# Finding a crystal with a given substitution energy among bismuth-doped crystals

The question was which of 9 bismuth-doped crystals came to a substitution energy of 4.7 eV, within 0.1 eV. Candidates were calculated one after the other with PBEsol in GPAW.

Values of change in volume per atom from earlier calculations, one per candidate:

| candidate | crystal structure | defect | change in volume (%) |
|---|---|---|---|
| CdPbTe2 | R-3m | Bi-doped, cell of 28 atoms | 0.03 |
| SiGe3O8 | C2/m | Bi-doped, cell of 36 atoms | 4.90 |
| Ge7Sn | P3m1 | Bi-doped, cell of 32 atoms | 1.02 |
| Cd5HgTe3S3 | P3m1 | Bi-doped, cell of 36 atoms | 0.23 |
| Si4Ge3Sn | P3m1 | Bi-doped, cell of 32 atoms | 0.92 |
| K2CdSe2O6 | R-3m | Bi-doped, cell of 44 atoms | 2.38 |
| Si6SnC | R3m | Bi-doped, cell of 32 atoms | 0.73 |
| ZnCd5Se6 | R3 | Bi-doped, cell of 24 atoms | 2.25 |
| MnGeO3 | R-3 | Bi-doped, cell of 40 atoms | 2.55 |

Previous results for bismuth-doped crystals had shown that the substitution energy was mostly higher where the change in volume per atom was larger. This was used to pick candidates.

The first crystal calculated was Bi-doped Cd5HgTe3S3, with a result of 1.7 eV.

Since the value was too low, the next candidate needed a larger change in volume per atom. Bi-doped SiGe3O8, at 4.90 %, was run and gave 4.7 eV.

Its result lay within the tolerance, so this was the crystal looked for. The search ended after two runs.